At which pressure does the lattice parameter a of CuScO2 (P-6m2) come to 3.62 Å, within 0.01 Å? Calculations with PBEsol, run in VASP 6.6.1, are used to answer this. Runs can be performed at the following settings only: 0, 2.5, 5 and 7.5 GPa.

The first run is made at 5 GPa. Result: 3.57 Å.
So far the result is too low. It is known that pressure usually shortens the lattice parameters. The next setting was therefore 2.5 GPa, which gave 3.60 Å.
A linear estimate from the last two runs puts the target near 0.8 GPa. The closest setting available is 0 GPa, which gives 3.62 Å.
With this, the target of 3.62 Å is matched within the tolerance. The search ends here.